Calculations with revPBE in the unnamed code were used to find the volume per atom at which Y (Pm-3m) attains a pressure of 1.2 GPa, within 0.3 GPa. Calculations can be performed only at the following settings: 31.921, 33.373, 34.824, 37.726, 39.177 and 40.628 Å³.

The first run, at 40.628 Å³, gave -2.4 GPa. Because a smaller volume means a higher pressure, a value that is too low indicates on which side the next setting should lie. Accordingly, 37.726 Å³ was tried, with a result of -1.0 GPa. A linear estimate from the last two runs places the target near 33.2 Å³. The run was made at 33.373 Å³, the closest setting available, and gave 2.3 GPa. According to a straight line through the two latest results, the target lies at about 34.8 Å³. At 34.824 Å³, the nearest possible setting, 1.0 GPa was obtained. This result is within the tolerance, so the search was concluded.

The calculations described above are collected in the table that follows, in the order in which they were made.

```
volume per atom (Å³)  pressure (GPa)
40.628                          -2.4
37.726                          -1.0
33.373                           2.3
34.824                           1.0
```